Runs with PBEsol in GPAW are used to find the strain along [1-100] under uniaxial stress that brings the density of GeSn2C (R3m) to 6.09 g/cm³, within 0.01 g/cm³. The choice is limited to -1, 0, +1 and +2 %, since runs are possible only there.

The first run, at 0 %, gives 6.14 g/cm³.

The value so far is too high. Since stretching a crystal usually lowers its density, the next setting is +2 %, which gives 6.09 g/cm³. That is close enough to 6.09 g/cm³. The search needed two runs in all.